## A search among crystals that contain silicon for a chosen band gap

The task: among 8 crystals that contain silicon, find one with a band gap of 2.4 eV, within 0.1 eV. Each candidate is calculated in turn with revPBE in VASP.

The mean nearest-neighbour distance of every candidate is known from earlier calculations. Here they are.

| candidate | structure | mean nearest-neighbour distance (Å) |
|---|---|---|
| HfSi | Cmmm | 2.7299 |
| Si3Ge | P2/m | 2.3866 |
| Zr2Si3GeN8 | R-3m | 1.9713 |
| SiC | wurtzite | 1.8986 |
| Si3Ge | P3m1 | 2.3965 |
| Si5C3 | P-43m | 2.0047 |
| Hf2Si2PBr | P4mm | 2.6588 |
| Si3SnC4 | Amm2 | 1.9321 |

Earlier results for crystals that contain silicon show a trend. Those with a larger mean nearest-neighbour distance mostly have a smaller band gap. This guides the choice.

1. We start with Si3SnC4. The result is 0.9 eV.
2. Below target, so the search turns to a smaller mean nearest-neighbour distance. SiC has 1.8986 Å and gives 2.3 eV.

It meets the tolerance. This crystal is the answer, found after two runs.